**Search for a target density of states near the Fermi level among crystals of space group P4mm that contain sulfur**

Calculations with LDA in CP2K are used to identify, among 8 crystals of space group P4mm that contain sulfur, a crystal with a density of states near the Fermi level of 0.17 states/eV per atom, within 0.02 states/eV per atom. Candidates are taken one at a time.

Values of mean nearest-neighbour distance from earlier calculations are available for all candidates and are given below.

| candidate | mean nearest-neighbour distance (Å) |
|---|---|
| Na2Mn2CS | 2.301 |
| CuSnS2 | 2.404 |
| CdCu3S4 | 2.313 |
| Fe2SeS | 2.160 |
| Cd4TeSeS2 | 2.661 |
| Cr2SeS | 2.296 |
| Mn2SeS | 2.236 |
| Co2SeS | 2.170 |

In selecting candidates, use was made of the observation that crystals of space group P4mm that contain sulfur with a larger mean nearest-neighbour distance mostly have a lower density of states near the Fermi level, according to earlier results.

1. For the first candidate, CuSnS2, the density of states near the Fermi level comes out as 0.33 states/eV per atom.
2. The value exceeds the target. The next candidate therefore has a larger mean nearest-neighbour distance: Cd4TeSeS2, at 2.661 Å, which gives 0.16 states/eV per atom.

With a value of 0.16 states/eV per atom, Cd4TeSeS2 meets the target of 0.17 states/eV per atom. The search required two runs.